The aim is to find the biaxial strain in the (001) plane at which the volume per atom of Sr2ZnS3 (Pnma) reaches 24.424 Å³, within 0.070 Å³, using PBE calculations in VASP. The available settings are -2.4, -1.2, 0, +1.2 and +2.4 %, and runs at settings in between are not possible.

The search begins at -2.4 %, which gives 23.382 Å³.
So far the result is too low. It is known that stretching a crystal usually gives it more volume. Following this, the search moves to -1.2 % and obtains 23.695 Å³.
Following a linear estimate from the last two results, the target lies near +1.6 %, so the next run is at +1.2 %. It gives 24.396 Å³.
Being within the tolerance, this result concludes the search.